The question addressed is which pressure brings the volume per atom of Ta3NbO10 (Amm2) to 16.6 Å³, within 0.1 Å³. Answers are obtained from PBEsol calculations carried out in VASP 6.6.1. Within this study, a crystal can be evaluated at 0, 1.5, 3 and 4.5 GPa only.

Starting at 0 GPa, one obtains 17.3 Å³.

The result up to this point is too high. Given that pressure lowers the volume per atom, the setting 3 GPa is examined next. It gives 16.6 Å³. This is within the tolerance around the target, and no further runs are needed. The search required two runs in total.